To find the strain along [0001] under uniaxial stress for which the volume per atom of TaNb2VC4 (R3m) is 10.788 Å³ (within 0.004 Å³), I ran a series of PBE calculations in Quantum ESPRESSO. Only 0, +0.5, +1 and +1.5 % can be used as settings.

At 0 %, the first calculation yields 10.705 Å³. I found the value to be too low. As stretching a crystal usually gives it more volume, the next setting to try was +1 %, and it gave 10.758 Å³.

A straight line through the last two runs reaches the target at about +1.57 %. The nearest available setting is +1.5 %, which gives 10.785 Å³. That is close enough to the target of 10.788 Å³, and no further runs were needed.